Here are 11 crystals of space group Immm. We want one whose mean nearest-neighbour distance comes to 2.277 Å, within 0.030 Å. Candidates are calculated one after another with PET-OMat-S in UPET. Each candidate comes with a known mean atomic mass:

```
candidate	mean atomic mass (u)
Nb3CN2	53.12
ReW3	184.43
Cd3Se2S	87.87
VCu2	59.34
V2MoSnO8	37.04
Zr2NbN3	52.90
Ni4IrSi10	47.19
Ti3Nb2N5	39.94
HfTi2CN2	52.37
Ag2PdO2	70.83
HgPb2S3	118.53
```

Among crystals of space group Immm, a higher mean atomic mass usually goes with a larger mean nearest-neighbour distance. The search uses this as a guide.

1. The first calculation is for HfTi2CN2. It yields 2.177 Å.
2. The result is too low. The next pick is VCu2, with a higher mean atomic mass of 59.34 u. It returns 2.477 Å.
3. The result is too high. The next pick is Zr2NbN3, with a lower mean atomic mass of 52.90 u. It returns 2.257 Å.

This crystal matches 2.277 Å closely enough. The search is over.